The task is to find, among 13 crystals of space group P2/m, a crystal with a bulk modulus of 220 GPa, to within 8 GPa, calculating one candidate at a time with PET-OMat-S in UPET. To start with, this is the mean nearest-neighbour distance of each candidate from earlier calculations:

| candidate | mean nearest-neighbour distance (Å) |
|---|---|
| TiTa3O8 | 2.01 |
| GaAlSb2 | 2.63 |
| Mn6Ni5Pt | 2.52 |
| ZrHf2WN4 | 2.23 |
| MnFe2Ni3 | 2.50 |
| ZrHf5N6 | 2.25 |
| TaNbC | 2.19 |
| CoNiPt | 2.55 |
| NbWMo2 | 2.76 |
| V4GeSn3 | 2.59 |
| BaCaMg4Sb4 | 2.98 |
| CaY2Se4 | 2.87 |
| NiCuSe2S2 | 2.30 |

For crystals of space group P2/m, earlier results show that the mean nearest-neighbour distance and the bulk modulus mostly move in opposite directions, with a larger mean nearest-neighbour distance going along with a lower bulk modulus, and that guides the search. The first candidate is NiCuSe2S2, with a bulk modulus of 79 GPa. Since that is too low, TiTa3O8, with a smaller mean nearest-neighbour distance of 2.01 Å, is next. Result: 221 GPa. This is the one we wanted, and the search ends after two runs.